Sought: which of 11 crystals that contain selenium has an effective electron mass of 0.133 mₑ, within 0.010 mₑ. The effective electron mass is calculated with r2SCAN+D3(BJ) in VASP, one candidate at a time. A separate PBE+D3(BJ) relaxation preceded these calculations. Values of minimum direct gap from earlier calculations are given for each candidate in the table below.

```
candidate            minimum direct gap (eV)
Sn2SeS3 (Pmc2_1)                       1.130
GaIn3Se4 (P3m1)                        0.732
InBiSe3 (C2/m)                         0.630
InBiTeSe2 (R3m)                        1.248
Na4SrSe2F2 (P4/mmm)                    1.846
HgPbTeSe (P6_3mc)                      0.740
Bi2Se3 (R-3m)                          0.403
Bi2Sb4Te3Se6 (C2/m)                    0.506
La2SeS2 (P-3m1)                        2.306
Ga4In4Se5S3 (P3m1)                     1.016
TeSe5 (C2)                             0.569
```

Among crystals that contain selenium, a larger minimum direct gap has mostly gone with a larger effective electron mass in earlier results. The choice is guided by this.

First candidate: InBiTeSe2. Result: 0.205 mₑ. The result is too high, so a crystal with a smaller minimum direct gap is taken next: Ga4In4Se5S3, with 1.016 eV. It gives 0.161 mₑ. A linear estimate from the last two results places the target near a minimum direct gap of 0.868 eV. The closest remaining candidate, HgPbTeSe at 0.740 eV, gives 0.384 mₑ. Contrary to the rule of thumb, the value for HgPbTeSe lies further from the target. Evidently more than the minimum direct gap matters. The search proceeds. Since the last value exceeds the target, a candidate with a smaller minimum direct gap is chosen. Bi2Se3 (0.403 eV) gives 0.131 mₑ. This crystal is the one sought, and the search ends.